The aim is the biaxial strain in the (0001) plane that brings the volume per atom of Ti2O (CdI2 type) to 11.8 Å³ within 0.1 Å³. The calculations use PBE in VASP 6.6.1. Calculations are available only at -4.5, -3, -1.5 and 0 %.

A first run at 0 % returns 12.3 Å³. It is known that stretching a crystal usually gives it more volume. As the result was too high, the search moved to −1.5 % and obtained 12.1 Å³. The last step moved in the right direction but not far enough, so the next run is at −3 %, further on. It gives 11.8 Å³. This value falls within the tolerance, and no further runs are needed.